It was to be found at which strain along [001] under uniaxial stress the transverse strain of Si (diamond) comes to -0.436 %, within 0.080 %. For this, calculations were run with PBE in ABINIT 10.8.3. Only -3, -1.5, +1.5 and +3 % are available as settings for these runs.

At +3 %, the first run gave -0.759 %. Because the result so far was too low and a crystal that is stretched in one direction usually shrinks across it, +1.5 % was chosen next. It gave -0.393 %. This lies within the tolerance, and the search was stopped after two runs.